## Search among crystals of two elements for a target longitudinal speed of sound

This search goes through 13 crystals of two elements to find a longitudinal speed of sound of 7.22 km/s within 0.20 km/s. The calculations use revTPSS in VASP, one candidate at a time. The candidates and their known mean atomic masses are listed below.

| candidate | mean atomic mass (u) |
|---|---|
| Si3Sn (P-4m2) | 50.7 |
| Si3Ge (P-4m2) | 39.2 |
| ScN (rock salt) | 29.5 |
| ZrN (rock salt) | 52.6 |
| NbMo (CsCl type) | 94.4 |
| PbS (rock salt) | 119.6 |
| PbTe (rock salt) | 167.4 |
| CuI (zinc blende) | 95.2 |
| Sn3As4 (P-43m) | 93.7 |
| BeNi (CsCl type) | 33.9 |
| ScSb (rock salt) | 83.4 |
| CuCl (zinc blende) | 49.5 |
| AlNi (CsCl type) | 42.8 |

The choice of candidates is guided by earlier results for crystals of two elements. In these, the longitudinal speed of sound is mostly lower when the mean atomic mass is higher.

For CuCl, the first candidate, the longitudinal speed of sound is 3.84 km/s. The value lies below the target. The next choice is ScN, with a lower mean atomic mass of 29.5 u. It gives 10.03 km/s. From a straight line through the last two results, the target lies at a mean atomic mass of about 38.6 u. The next candidate is Si3Ge, with 39.2 u. Its result is 7.29 km/s. This crystal is the one that was sought. Its value matches the target of 7.22 km/s within the tolerance.